We want to find the strain along [001] under uniaxial stress at which NbMnC (Pnc2) has a volume per atom of 11.935 Å³, to within 0.010 Å³. The calculations are done with SevenNet-0 in SevenNet. In this protocol, the allowed settings are fixed to 0, +1.2, +2.4 and +3.6 %. Intermediate settings cannot be run.

At +3.6 %, the first calculation gives 12.084 Å³.

Known from physics: stretching a crystal usually gives it more volume. With the current value too high, the search moves to +2.4 % and obtains 12.013 Å³.

Drawing a straight line through the last two results, we expect the target near +1.1 %. The closest setting we can use is +1.2 %. It gives 11.934 Å³.

The result is within the tolerance, which completes the search. In total we made three runs.